### Which of the crystals that contain antimony has the wanted maximum zone-centre phonon frequency without LO shift

The task is to find, among 16 crystals that contain antimony, a crystal with a maximum zone-centre phonon frequency without LO shift of 815.72 cm⁻¹, within 30.00 cm⁻¹. We calculate the maximum zone-centre phonon frequency without LO shift for one candidate after another, with SevenNet-l3i5+D3(BJ) in SevenNet. Earlier calculations provide the bulk modulus of every candidate, which we collect here.

\begin{tabular}{lrr}
\hline
candidate & structure & bulk modulus (GPa) \\
\hline
Bi2Sb4Te8Se & Cm & 37.7 \\
Sr4Sb2O & I4/mmm & 42.9 \\
SnSb2Te2Se2 & R3m & 43.4 \\
LiNbAgSbO6 & R3 & 151.7 \\
Na2NbSbO6 & R-3 & 145.0 \\
Al4SbAs3 & P3m1 & 64.2 \\
In4SbAs2P & Amm2 & 49.5 \\
Bi2Sb2Te5Se & Pm & 36.5 \\
Sb4Te3Se3 & C2/m & 34.2 \\
Ga4SbAs2P & Amm2 & 65.0 \\
Sb2Te2Se & C2/m & 31.8 \\
AlGaSbAs & R3m & 62.7 \\
Ga2InSb3 & P6\_3mc & 38.0 \\
LuScNi2Sb2 & R3m & 121.2 \\
Y3SbO6 & R3 & 97.8 \\
BiSb5Te7Se2 & Cm & 35.6 \\
\hline
\end{tabular}

Among crystals that contain antimony, a higher bulk modulus has mostly gone together with a higher maximum zone-centre phonon frequency without LO shift in earlier results. This helps us decide which candidate to try next.

The first candidate is Ga2InSb3, and its maximum zone-centre phonon frequency without LO shift comes out as 192.87 cm⁻¹. That lies below the target, so we look for a higher bulk modulus. The choice is LiNbAgSbO6, whose bulk modulus is 151.7 GPa, and the result is 811.76 cm⁻¹. With this, the target of 815.72 cm⁻¹ is met, and the search among the crystals ends.